The question to be answered is at which share of Pd replaced by Au the density of states near the Fermi level of SrPd2Ge2 (I4/mmm) reaches 0.363 states/eV per atom, within 0.009 states/eV per atom. It is answered by calculations with PBEsol in VASP. Calculations can be carried out at the following settings only: 0, 25, 50, 75 and 100 %.

A first run is made at 25 %, and a value of 0.495 states/eV per atom is obtained. The value exceeds the target, but one run does not show which way to go. A further run at 0 % is made, and 0.537 states/eV per atom is obtained. The result moved away from the target. A run is therefore made on the other side, at 50 %, and 0.449 states/eV per atom is obtained.

The linear estimate from the last two runs is about 99 %. Since 100 % is the nearest available setting, it is chosen, and it gives 0.337 states/eV per atom. Since the target falls between the values obtained at 50 % and 100 %, an intermediate setting, 75 %, is chosen. The result is 0.382 states/eV per atom. Between 75 % and 100 %, which are neighbours among the available settings, the result passes through 0.363 states/eV per atom. Neither value is within the tolerance, however. The setting 75 % comes closest, giving 0.382 states/eV per atom. If a straight line is drawn between the two results, the target is met at about 86 %.